The task was to find which of 9 crystals of space group Pmm2 has an effective electron mass of 0.31 mₑ, within 0.02 mₑ. The effective electron mass was calculated for one candidate at a time with r2SCAN in GPAW. Structural relaxation had been done separately, with PBEsol. Earlier calculations had given the following values of minimum direct gap for the candidates.

| candidate | minimum direct gap (eV) |
|---|---|
| Al4SbAsP2 | 1.02 |
| BaSrZr2O6 | 4.13 |
| Ga4SbAsP2 | 0.83 |
| BaZrHfPbO6 | 4.35 |
| Sr2NbBiO6 | 2.34 |
| Ga5InP6 | 1.78 |
| BaZrSnPbO6 | 3.70 |
| GaIn3P4 | 1.25 |
| B4SbAsP2 | 0.92 |

Earlier results for crystals of space group Pmm2 showed that those with a larger minimum direct gap mostly had a larger effective electron mass. This trend was used to choose the next candidate.

A first calculation for Al4SbAsP2 returned 0.28 mₑ. To bring the value up, a larger minimum direct gap was needed. GaIn3P4, at 1.25 eV, was calculated and returned 0.09 mₑ. Against expectation from the minimum direct gap, the result for GaIn3P4 moved away from the target. The search was continued. With the result too low, the search moved to a larger minimum direct gap: Ga5InP6 (1.78 eV), which gave 0.32 mₑ. The requirement was met, and no further crystals were examined.